Finding the pressure that gives Ba2TiPbO6 (P4/mmm) a chosen lattice parameter a

This search looks for the pressure that gives Ba2TiPbO6 (P4/mmm) a lattice parameter a of 4.15 Å. The tolerance is 0.01 Å. Each run uses PBE in VASP. The search is limited to 0, 2.5, 5 and 10 GPa. Runs cannot be made at any other setting.

A first calculation at 0 GPa gives 4.21 Å.

So far the result is too high. Since pressure usually shortens the lattice parameters, the search moves to 2.5 GPa. That run gives 4.18 Å.

A straight line through the last two runs reaches the target at about 5.0 GPa. The nearest available setting is 5 GPa. It gives 4.15 Å.

This lies within the tolerance. The search took three runs.